Problem: which of 13 crystals of space group P3_121 has a minimum direct gap of 7.64 eV, within 0.40 eV? The minimum direct gap is calculated for one candidate at a time with GLLB-SC in GPAW. The crystal structures used here had previously been relaxed with PBEsol. We start from the mean atomic mass, which is known for all candidates:

| candidate | mean atomic mass (u) |
|---|---|
| HgTe | 164.09 |
| SiO2 | 20.03 |
| Ga2O3 | 37.49 |
| SrLi2SiO4 | 24.20 |
| AlPO4 | 20.33 |
| HgSe | 139.78 |
| BeF2 | 15.67 |
| GeO2 | 34.88 |
| B2O3 | 13.92 |
| Al2O3 | 20.39 |
| ZnF2 | 34.46 |
| SiSe2 | 62.01 |
| CdF2 | 50.14 |

Earlier results for crystals of space group P3_121 show that those with a higher mean atomic mass mostly have a smaller minimum direct gap. This guides the choice of the next candidate.

The first candidate is B2O3, whose minimum direct gap comes out as 11.18 eV.

Too high, then. Next is CdF2, whose mean atomic mass of 50.14 u is higher, and it yields 5.34 eV.

From a linear estimate, the target corresponds to a mean atomic mass near 35.88 u. The closest remaining crystal is GeO2, at 34.88 u, and its result is 6.32 eV.

Next, a linear estimate gives a mean atomic mass of about 14.33 u, and BeF2, with 15.67 u, is the closest candidate left. It gives 14.75 eV.

Drawing a straight line through the last two points suggests a mean atomic mass of roughly 31.87 u. We take ZnF2, with 34.46 u, and obtain 7.43 eV.

That result matches the target of 7.64 eV, and the search stops after five runs.